# Pressure as a means of setting the mean nearest-neighbour distance of HfMoN2 (P-6m2)

The following runs, performed with PET-OMat-S in UPET, seek the pressure that brings the mean nearest-neighbour distance of HfMoN2 (P-6m2) to 2.1767 Å, with a tolerance of 0.0010 Å. Calculations are available only at the following settings: 0, 4, 8 and 12 GPa.

The first run, at 8 GPa, gives 2.1846 Å. So far the result is too high. It is known that pressure usually brings the atoms closer together. The search therefore moves to 12 GPa, which yields 2.1763 Å. This lies within the tolerance around the target of 2.1767 Å, and the search ends after two runs.